# Screening crystals of space group P4/mmm for a target volume per atom

Among 10 crystals of space group P4/mmm, a crystal is sought whose volume per atom lies within 0.50 Å³ of 18.12 Å³. The volume per atom is obtained candidate by candidate from PBE calculations in the unnamed plane-wave code.

For all candidates the mean atomic mass is available in advance. The values are as follows.

| candidate | mean atomic mass (u) |
|---|---|
| Al2W2O | 87.53 |
| In6O | 100.70 |
| Zr2SiC | 55.64 |
| CsBe3Ag | 53.56 |
| Ca2AlO2 | 27.83 |
| Co5RuSi6 | 47.02 |
| BaS | 84.70 |
| Ga4As3N | 64.71 |
| RbZnOs | 113.69 |
| BAs3 | 58.89 |

Earlier results for crystals of space group P4/mmm show that those with a higher mean atomic mass mostly have a larger volume per atom, and this guides the choice of candidates.

The search started from CsBe3Ag, for which the calculated volume per atom is 27.35 Å³. Because the result is too high, a candidate with a lower mean atomic mass followed, namely Ca2AlO2 with 27.83 u. The calculated value is 17.96 Å³. The target is thus met by Ca2AlO2, at 17.96 Å³.